PBE calculations in GPAW, done one candidate at a time, are used to find which of 11 crystals that contain barium has an effective hole mass within 0.1 mₑ of 0.6 mₑ.

From earlier calculations we already know the band gap of every candidate, as the following table shows.

| candidate | structure | band gap (eV) |
|---|---|---|
| Ba3Ti2SnO9 | Cm | 2.52 |
| BaPt2S3 | P4_12_12 | 0.93 |
| BaSnO2 | R3m | 1.79 |
| Ba3MgZn2B3O9F3 | R3 | 3.81 |
| Ba3SrO4 | Pm-3m | 2.20 |
| BaTiO3 | R3m | 2.55 |
| BaSr2Ti3O9 | P3m1 | 2.25 |
| BaLi2Se2 | I4/mmm | 1.71 |
| BaLiB3S6 | Cc | 2.79 |
| Ba3Mg2CdB3O9F3 | R3 | 3.53 |
| Ba3Mg2HgB3O9F3 | R3 | 2.80 |

We can use a trend from earlier results for crystals that contain barium: those with a larger band gap mostly show a larger effective hole mass.

First, Ba3Ti2SnO9 is calculated, with a result of 1.2 mₑ. Because the last result is too high, the next choice is BaLi2Se2, a crystal with a smaller band gap (1.71 eV). It gives 0.6 mₑ. That is within the tolerance, so the search ends with this crystal.